Choosing the pressure at which Zn6Te2Se3S (P3m1) attains a required lattice parameter c

This section looks for the pressure at which the lattice parameter c of Zn6Te2Se3S (P3m1) comes to 19.7677 Å (to within 0.0200 Å). The calculations use PBE in VASP 6.6.1. Runs are possible at 0, 1.5, 3 and 4.5 GPa and at no other settings.

At 0 GPa, the starting point, the result is 20.2315 Å. The value so far is too high. Since pressure usually shortens the lattice parameters, the next setting to try is 3 GPa, which gives 19.9043 Å. Drawing a straight line through the last two results, we expect the target at about 4.3 GPa. The nearest setting we can use is 4.5 GPa. It gives 19.7649 Å. Since this is close enough to 19.7677 Å, the search ends at this point.